Target: a mean nearest-neighbour distance of 1.5655 Å for BN (zinc blende), to within 0.0007 Å. Variable: strain along [001] under uniaxial stress. Calculations: HSE06, the unnamed code. Calculations are available only at 0, +1.2, +2.4 and +3.6 %.

The first run, at 0 %, gives 1.5572 Å. It is known that stretching a crystal usually moves its atoms apart. As the value so far is too low, the search continued with +1.2 %. The result was 1.5613 Å. The straight line through the previous two results meets the target at roughly +2.4 %, so the next run is at +2.4 %, the closest setting available. It gives 1.5657 Å. This is within the tolerance of the target, and the search ends.